For C (diamond), the share of C replaced by Si is to be found at which the mean nearest-neighbour distance equals 2.10 Å to within 0.04 Å. The question is answered by calculations with LDA, using CP2K. No settings other than 0, 25, 62.5, 87.5 and 100 % were considered in the calculations.

The first run, at 0 %, gives 1.53 Å. The extreme setting used first gave too low a value. Consequently, only the settings on one side were left to be tried, and the run with 62.5 % followed, yielding 1.97 Å.

A linear estimate through the last two results gives about 81 %. The closest available setting, 87.5 %, is used next and yields 2.10 Å. This value lies within the tolerance, so the search was concluded after three runs.